Which of the crystals that contain hafnium reaches a wanted formation energy

Here I try to find, out of 14 crystals that contain hafnium, one whose formation energy is −3.3858 eV/atom within 0.1000 eV/atom. Each candidate is calculated separately with PBE in CP2K.

For each candidate, the volume per atom is available from earlier calculations:

| candidate | volume per atom (Å³) |
|---|---|
| Ca2HfSnO6 (P4mm) | 13.9 |
| Hf3TiO8 (P-4m2) | 10.9 |
| HfSnO4 (P4/mmm) | 11.3 |
| HfTi3Si6Ge2 (P2) | 15.3 |
| ZrHfNb2Se8 (P2/m) | 22.2 |
| ZrHf2GeO8 (C222) | 13.4 |
| Hf3Ru3BiAsP (P-6) | 17.4 |
| HfTiO4 (P-42_1m) | 11.6 |
| HfSnO4 (P2_1/c) | 12.7 |
| ZrHf (P-3m1) | 23.1 |
| CaZrHfPbO6 (F-43m) | 14.1 |
| ZrHfSO3 (Amm2) | 14.8 |
| HfSiGe2 (R3m) | 25.3 |
| HfSiO4 (P2) | 15.7 |

Among crystals that contain hafnium, those with a larger volume per atom have mostly shown a higher formation energy in earlier results. I relied on this when selecting candidates.

Starting with HfSiO4, I obtain a formation energy of −3.0290 eV/atom.

To bring the value down, I pick CaZrHfPbO6, with a smaller volume per atom (14.1 Å³), and get −2.8541 eV/atom.

Contrary to the rule of thumb, CaZrHfPbO6 took the value further from the target. The volume per atom clearly does not decide everything, and I go on. To bring the value down, I pick HfSnO4 (P2_1/c), with a smaller volume per atom (12.7 Å³), and get −2.4932 eV/atom.

The result for HfSnO4 (P2_1/c) moved away from the target, against the rule of thumb, so the volume per atom is not all that counts. I continue the search. Since the value is above the target, I choose Hf3TiO8, whose volume per atom is smaller at 10.9 Å³. Its result is −3.3850 eV/atom.

This crystal meets the target of −3.3858 eV/atom, which ends the search.